To find the biaxial strain in the (001) plane at which SiO2 (C222_1) has a minimum direct gap of 6.40 eV (within 0.01 eV), I ran a series of r2SCAN calculations with the unnamed plane-wave code. Runs are only possible at -2, -1, 0, +1 and +2 %, so the answer has to come from one of those settings.

Starting at 0 %, the calculation yields 6.33 eV.

The value is below the target. With only one run there is no way to know which direction helps, so a second calculation at -1 % follows and yields 6.39 eV. That meets the target within the tolerance, so we can stop here.